Using PBEsol in SIESTA 5.4.2, we look for the biaxial strain in the (001) plane at which Zr2HfTiO8 (P-1) has a strain normal to the plane of 2.670 %, give or take 0.200 %. Calculations are only available at the following settings: -3, -1.5, +1.5 and +3 %.

The starting point is −1.5 %, with a result of 1.251 %.

The value so far is too low. Since a crystal that is stretched in a plane usually gets thinner across it, the next setting to try is −3 %, which gave 2.546 %.

This meets the target of 2.670 % within the tolerance, so no further runs are needed.